Finding the biaxial strain in the (100) plane that gives SiGe3 (P-4m2) a chosen density

The question is which biaxial strain in the (100) plane brings the density of SiGe3 (P-4m2) to 4.71 g/cm³, within 0.01 g/cm³. Calculations with PBEsol in the unnamed plane-wave code answer it. The available settings are -3, -2, -1 and 0 %. No others can be run.

The search starts at 0 %. The result is 4.64 g/cm³. The value so far is too low. It is known that stretching a crystal usually lowers its density. This points to −2 %. The run there gave 4.78 g/cm³. A straight line through the last two results points to roughly −1.0 %. The next run uses −1 %, the nearest setting. It yields 4.71 g/cm³. The result lies within the tolerance. No further runs are needed.